Strain along [0001] under uniaxial stress needed to reach a target volume per atom for Si3GeC4 (P3m1)

At which strain along [0001] under uniaxial stress does the volume per atom of Si3GeC4 (P3m1) reach 10.840 Å³, within 0.010 Å³? Calculations with PBEsol in Quantum ESPRESSO answer this. Sampling is restricted to -1.5, -0.75, 0, +0.75 and +1.5 %, with nothing in between.

With 0 % as the starting point, the value is 10.708 Å³. The value so far is too low. Since stretching a crystal usually gives it more volume, the next run moves to +0.75 %, which gives 10.773 Å³. Drawing a straight line through the last two points puts the target near +1.52 %, so +1.5 % comes next and gives 10.838 Å³. This falls within the tolerance, so the search for 10.840 Å³ ends with three runs.